We ask at which strain along [110] under uniaxial stress the Fermi velocity of Pt2Si (I4/mmm) reaches 12.9 ×10⁵ m/s, within 0.1 ×10⁵ m/s. We answer this with HSE06 calculations in the unnamed plane-wave code. Calculations are available only at -2, -1, 0, +1 and +2 %.

The initial setting is 0 %. It yields 12.6 ×10⁵ m/s. This value is too low. One run does not show the direction, so we try -2 %. It gives 13.2 ×10⁵ m/s. The last two runs define a straight line. This line meets the target at about -1.0 %. We use -1 %, the nearest available setting, and obtain 12.9 ×10⁵ m/s. The target, 12.9 ×10⁵ m/s, is thus met within the tolerance. In total the search took three runs.